At which biaxial strain in the (001) plane does the density of states near the Fermi level of WN (I4/mmm) reach 0.399 states/eV per atom, within 0.009 states/eV per atom? Calculations with PBE in GPAW are used to find out. For this, the options are -1.2, 0, +1.2 and +2.4 %, with nothing outside that list.

Run one is at +2.4 % and comes out at 0.534 states/eV per atom. Run one used an extreme setting, and its value was too high. That leaves settings on one side only, and 0 % comes next, giving 0.398 states/eV per atom. Close enough to 0.399 states/eV per atom, so no further runs are needed. An interpolation between the runs puts the exact value of 0.399 states/eV per atom at about +0.02 %.